The question is which strain along [001] under uniaxial stress gives TiO2 (Pbcn) a minimum direct gap of 2.70 eV, within a tolerance of 0.01 eV. Each step is a calculation with PBEsol, carried out in VASP 6.6.1. Because runs can only be performed at -0.8, 0, +0.8 and +1.6 %, the question comes down to choosing among these settings.

A first calculation at +1.6 % yields 2.57 eV. Since the opening run was already at an extreme setting and fell short, the search could only move in one direction from there. It turned next to 0 %, which yields 2.68 eV. The last step went the right way but not far enough, so the next run goes further, to -0.8 %. It gives 2.70 eV. This is within the tolerance of the target value, so no further runs are needed.